## A wanted formation energy within a set of crystals of space group P4/mmm

We have 10 crystals of space group P4/mmm and want one with a formation energy of -2.52 eV/atom, give or take 0.09 eV/atom. The formation energy is calculated with PBEsol, using GPAW, for one crystal at a time.

Earlier calculations provide the mean nearest-neighbour distance for all candidates, listed here.

```
candidate   mean nearest-neighbour distance (Å)
YScN2                                      2.33
Cs2SnPbCl6                                 2.99
TaVC2                                      2.15
KLaSn2Te6                                  3.10
Ba2NbPbO6                                  2.23
CuPbTe2                                    2.94
NiRuSi4                                    2.36
CaTi2ZnO6                                  2.06
Ba2CeSnO6                                  2.27
Ba2ZrNbO6                                  2.22
```

Earlier results for crystals of space group P4/mmm show that those with a larger mean nearest-neighbour distance mostly have a higher formation energy. We use this to guide the choice.

The search starts at NiRuSi4, and the formation energy we obtain is -0.42 eV/atom. Since we are above the target, we move to a smaller mean nearest-neighbour distance. The candidate is TaVC2 (2.15 Å), and it gives -0.53 eV/atom. That is too high, so we turn to a crystal with a smaller mean nearest-neighbour distance: CaTi2ZnO6, with 2.06 Å. It gives -2.53 eV/atom. That is within the tolerance, so this crystal is the one we wanted.